The question was which of 11 crystals of space group Pmn2_1 that contain fluorine comes to a density of 6.21 g/cm³, within 0.04 g/cm³. I calculated the density one candidate at a time with PBE in VASP.

Below is a table of the candidates with their mean atomic mass, known in advance.

```
candidate  mean atomic mass (u)
SrMgF4                    31.32
CaMgF4                    23.40
V3O2F4                    28.98
Ni3O2F4                   31.56
BaMgF4                    39.60
Co3O2F4                   31.64
Fe3O2F4                   30.61
Mn3O2F4                   30.31
Fe2OF3                    30.78
LiAgF2                    38.20
MgPbF4                    51.25
```

In earlier results for crystals of space group Pmn2_1 that contain fluorine, the ones with a higher mean atomic mass mostly have a higher density too, so I picked candidates with that in mind.

1. The first candidate was Ni3O2F4, with a density of 5.03 g/cm³.
2. This was too low, which called for a higher mean atomic mass. I chose BaMgF4 at 39.60 u, and the result was 4.24 g/cm³.
3. The rule of thumb failed for BaMgF4, whose result lay further from the target, so the mean atomic mass alone does not settle it. The search continued from that point. Being too low, the result pointed to a crystal with a higher mean atomic mass. That was MgPbF4, at 51.25 u, with a result of 6.20 g/cm³.

That makes this crystal the one being looked for, and the search stops here.